The task is to pick, from 11 crystals of two elements, a crystal whose band gap is 1.780 eV, give or take 0.200 eV. Each candidate is calculated in turn with PBE0, using VASP. Before these calculations, the crystal structures had been relaxed with r2SCAN.

The following table gives the mean atomic mass of each candidate. These values are known before the search begins.

<table>
<tr><th>candidate</th><th>mean atomic mass (u)</th></tr>
<tr><td>CdSe (zinc blende)</td><td>95.7</td></tr>
<tr><td>ZrO2 (rutile)</td><td>41.1</td></tr>
<tr><td>AlSb (zinc blende)</td><td>74.4</td></tr>
<tr><td>Ga2O3 (Pbcn)</td><td>37.5</td></tr>
<tr><td>BP (zinc blende)</td><td>20.9</td></tr>
<tr><td>AlAs (zinc blende)</td><td>51.0</td></tr>
<tr><td>Ga2S3 (Imm2)</td><td>47.1</td></tr>
<tr><td>ZrO2 (P4_2/nmc)</td><td>41.1</td></tr>
<tr><td>GaP (zinc blende)</td><td>50.3</td></tr>
<tr><td>SiSn (zinc blende)</td><td>73.4</td></tr>
<tr><td>AlP (zinc blende)</td><td>29.0</td></tr>
</table>

Among crystals of two elements, a higher mean atomic mass mostly goes together with a smaller band gap, as earlier results show. This gives us a useful hint for choosing the next candidate.

First we take AlP, for which the band gap is 2.983 eV. The result is above the target. Moving to a higher mean atomic mass leads to Ga2S3, whose mean atomic mass is 47.1 u. The calculation gives 3.323 eV. Against our expectation, Ga2S3 lands further from the target. This reminds us that the mean atomic mass is not the whole story. We carry on with the search. Since the value exceeds the target, the next candidate should have a higher mean atomic mass. The calculation for SiSn, whose mean atomic mass is 73.4 u, gives 1.762 eV. This matches the target of 1.780 eV, so this crystal is the one we were looking for. The search took three runs.